Sought: the pressure that brings the volume per atom of Cu2WSe2S2 (Fmm2) to 20.36 Å³, within 0.10 Å³. Each run uses PBE+D3(BJ) in VASP. The choice is limited to 0, 2, 4 and 6 GPa, since calculations are possible at these settings and at no others.

The search begins at 6 GPa, with a result of 18.89 Å³.

It is known that pressure lowers the volume per atom. Because the current value is too low, the next run used 4 GPa and obtained 19.54 Å³.

A linear estimate puts the target at roughly 1.5 GPa, so the next run is at 2 GPa, the closest setting. It gives 20.38 Å³.

Since the result is within the tolerance, the search ends.